**Which share of Sb replaced by As gives AlGaInSb3 (Imm2) the density we want**

Goal: find the share of Sb replaced by As at which the density of AlGaInSb3 (Imm2) is 5.14 g/cm³, give or take 0.01 g/cm³. The calculations are done with PBEsol in VASP. Only a fixed set of settings is available for runs, namely 0, 33.3, 66.7, 83.3 and 100 %.

We start at 66.7 % and get 5.06 g/cm³. That is too low, and from one run we cannot tell which way to go, so the second run is at 0 %. It gives 5.19 g/cm³. Drawing a straight line through the last two results puts the target near 26 %. We run the closest setting, 33.3 %, and get 5.14 g/cm³. With that, the result is inside the tolerance and no further runs are needed.